**Finding the strain along [11-20] under uniaxial stress at which MoTe2 (P6_3/mmc) reaches a target minimum direct gap**

At which strain along [11-20] under uniaxial stress does the minimum direct gap of MoTe2 (P6_3/mmc) reach 1.063 eV, within 0.006 eV? We answer this with r2SCAN+rVV10 calculations in VASP. We can only run the calculation at -2, -1, 0, +1 and +2 %. No other settings are available.

Our first calculation is at 0 %. It yields 1.081 eV. Too high. With only one point, the direction is unclear. A run at −1 % gives 1.111 eV.

We draw a straight line through the last two results. It meets the target near +0.6 %. We run at +1 %, the closest setting, and get 1.051 eV. The search ends without a match. The settings 0 % and +1 % are next to each other, and 1.063 eV lies between their results. Both miss the tolerance. +1 % comes closest, at 1.051 eV. Linear interpolation between the two gives about +0.6 %.